Among 10 crystals that contain niobium, one is sought whose minimum direct gap lies within 0.200 eV of 2.574 eV. Candidates are calculated one after the other, using G0W0@LDA in ABINIT 10.8.3. r2SCAN was used for the preceding structure relaxation.

The table below gives the known mean atomic mass of every candidate.

| candidate | structure | mean atomic mass (u) |
|---|---|---|
| ScNbO4 | Cmmm | 34 |
| KNbSe3 | R3m | 74 |
| NaNbO3 | R3m | 33 |
| NbFeSb | half-Heusler | 90 |
| NbFeBi | half-Heusler | 119 |
| KNbS3 | R3m | 46 |
| YNbO4 | P-4m2 | 41 |
| NaNbO3 | cubic perovskite | 33 |
| KNbO3 | R3m | 36 |
| LiNbO3 | cubic perovskite | 30 |

Among crystals that contain niobium, those with a higher mean atomic mass mostly have a smaller minimum direct gap. The search uses this as a guide.

Starting with NbFeSb gives 0.806 eV. This is too low. A crystal with a lower mean atomic mass is next: KNbS3, with 46 u. It gives 2.563 eV. The search ends with this crystal, after two runs. Its result is within the tolerance.